# Which of the crystals that contain boron has the wanted formation energy

Which of 10 crystals that contain boron has a formation energy of -0.3062 eV/atom, to within 0.0600 eV/atom? I answer it with rVV10 in VASP, one candidate after another. The table below lists the mean nearest-neighbour distance of each candidate from earlier calculations.

<table>
<tr><th>candidate</th><th>mean nearest-neighbour distance (Å)</th></tr>
<tr><td>AlB2N3 (R32)</td><td>1.536</td></tr>
<tr><td>Al2In2BN5 (R3m)</td><td>1.849</td></tr>
<tr><td>AlBN2 (C2/m)</td><td>1.541</td></tr>
<tr><td>AlBSeC (P3m1)</td><td>2.094</td></tr>
<tr><td>RuBN2 (P-6m2)</td><td>1.754</td></tr>
<tr><td>BN (zinc blende)</td><td>1.575</td></tr>
<tr><td>BN (Fmm2)</td><td>1.452</td></tr>
<tr><td>NaHgB2C2 (P-3m1)</td><td>1.990</td></tr>
<tr><td>GaB2N3 (R32)</td><td>1.546</td></tr>
<tr><td>Al3BN4 (P-6m2)</td><td>1.748</td></tr>
</table>

I let earlier results for crystals that contain boron guide the choice. In those, the formation energy is mostly higher where the mean nearest-neighbour distance is larger.

1. The first candidate is BN (Fmm2), with a formation energy of -1.3437 eV/atom.
2. Too low, so I move to a larger mean nearest-neighbour distance. RuBN2 has 1.754 Å and comes out at 0.6042 eV/atom.
3. A linear estimate places the target at a mean nearest-neighbour distance near 1.613 Å. Among the remaining crystals, BN (zinc blende) with 1.575 Å is closest. It gives -1.2571 eV/atom.
4. The result falls short, so a crystal with a larger mean nearest-neighbour distance comes next. For Al3BN4 (1.748 Å) I get -0.7201 eV/atom.

After four runs, the search ends without a match. The results so far and the rule behind the search point to a crystal with a mean nearest-neighbour distance between 1.748 Å and 1.754 Å, but none of the untried candidates lies in that range. The closest value comes from Al3BN4, at -0.7201 eV/atom.